For Re (hcp), we look for the pressure that brings the lattice parameter a to 2.7389 Å, within 0.0010 Å. Each run uses PBEsol in the unnamed code. We can only run calculations at 0, 2.5, 5, 7.5 and 10 GPa, so those are the settings we have to work with.

We start at 0 GPa and get 2.7510 Å. Right now we are too high. Here the physics helps: pressure usually shortens the lattice parameters. That points us to 2.5 GPa, which gives 2.7451 Å. A straight line through our last two results says about 5.1 GPa. We pick 5 GPa, the setting nearest to it, and get 2.7395 Å. That falls inside the tolerance around the target, and we are done after three runs.